Controlling the volume per atom of TiTaGe4 (F222) with the biaxial strain in the (100) plane

We want to find the biaxial strain in the (100) plane at which the volume per atom of TiTaGe4 (F222) reaches 16.03 Å³, within 0.02 Å³. To answer this, we run MACE-MPA-0 calculations in MACE. Only the following settings can be computed: -0.5, 0, +0.5 and +1 %.

At 0 %, the first calculation yields 16.14 Å³.
The result is too high. Physics helps with the next choice here: stretching a crystal usually gives it more volume. Following this, we move to −0.5 %, which gives 16.04 Å³.
The result is within the tolerance of the target value, so no further runs are needed. In total the search took two runs.